What strain along [001] under uniaxial stress brings the mean nearest-neighbour distance of TiO2 (P4_2/mnm) to 1.9626 Å? We accept anything within 0.0010 Å and find it with MACE-MPA-0 calculations in MACE. The settings we can run are 0, +1, +2 and +3 %, and those are the only ones available to us.

We begin at +3 %, which gives 1.9828 Å.
Here the physics tells us where to go: stretching a crystal usually moves its atoms apart. Our value is too high, so we step to +1 % and get 1.9672 Å.
From the last two runs, a linear estimate says about +0.4 %. We go to 0 %, as close as we can get, and the result is 1.9600 Å.
There is no setting left to try. Between 0 % and +1 %, which are neighbours, the result passes 1.9626 Å, but both runs fall outside the tolerance. We report 0 % as the closest, with 1.9600 Å, and note that a straight line between the two results gives about +0.4 %.